The goal is a band gap of 2.5 eV, within 0.1 eV. We test 8 crystals of space group P3_121 one by one, using r2SCAN+rVV10 in VASP 6.6.1. Below, each candidate appears with its known mean atomic mass.

\begin{tabular}{lr}
\hline
candidate & mean atomic mass (u) \\
\hline
B2S3 & 23.6 \\
S & 32.1 \\
Te & 127.6 \\
HgTe & 164.1 \\
B2O3 & 13.9 \\
CdTe & 120.0 \\
HgO & 108.3 \\
B2Se3 & 51.7 \\
\hline
\end{tabular}

Earlier results for crystals of space group P3_121 show that a higher mean atomic mass mostly goes with a smaller band gap. This guides the choice.

The search begins with B2Se3, which gives 1.9 eV. Since the value is too low, we try S. Its mean atomic mass of 32.1 u is lower. The result is 2.2 eV. Since this is too low, a crystal with a lower mean atomic mass is taken next: B2S3, with a mean atomic mass of 23.6 u, which gives 2.4 eV. This crystal matches the target of 2.5 eV. No further candidates are needed.